We now ask which of 10 crystals of space group Pmn2_1 has a minimum direct gap of 2.706 eV, within 0.090 eV. The minimum direct gap is calculated with PBEsol in GPAW, one candidate at a time.

For every candidate the mean atomic mass is known in advance, as listed below.

\begin{tabular}{lr}
\hline
candidate & mean atomic mass (u) \\
\hline
Li3PS4 & 22.50 \\
BaSrO4 & 48.16 \\
CdAg2GeS4 & 66.13 \\
Mg2GaAgSe4 & 67.76 \\
LiGaSeS & 46.92 \\
Zn2SeS & 60.45 \\
ZnCu2GeSe2S2 & 60.90 \\
MgCdSn2O6 & 47.01 \\
LiGaS2 & 35.20 \\
TiSiO4 & 23.32 \\
\hline
\end{tabular}

To choose among the candidates, we use a trend seen in earlier results for crystals of space group Pmn2_1: those with a higher mean atomic mass mostly show a smaller minimum direct gap.

1. We start the search with TiSiO4 and obtain 1.662 eV.
2. The result is below the target. We therefore choose a candidate with a lower mean atomic mass, namely Li3PS4 at 22.50 u, and obtain 2.677 eV.

Since this falls within the tolerance, this crystal is the answer, found after two runs.